This search looks for the pressure that brings the lattice parameter a of HfO2 (P4_2/nmc) to 3.569 Å, with a tolerance of 0.002 Å, using r2SCAN calculations run in the unnamed plane-wave code. Only the settings 0, 2, 4 and 8 GPa were available for the runs.

At 4 GPa, the starting point, the result is 3.559 Å. With the value too low, the choice of the next setting follows from the fact that pressure usually shortens the lattice parameters. Accordingly, 0 GPa is tried next, and it yields 3.577 Å. A straight line through the last two runs reaches the target at about 1.8 GPa. The nearest available setting is 2 GPa, which gives 3.568 Å. This lies within the tolerance, which completes the search.

For reference, every run from the preceding steps is collected here in chronological order.

| pressure (GPa) | a (Å) |
|---|---|
| 4 | 3.559 |
| 0 | 3.577 |
| 2 | 3.568 |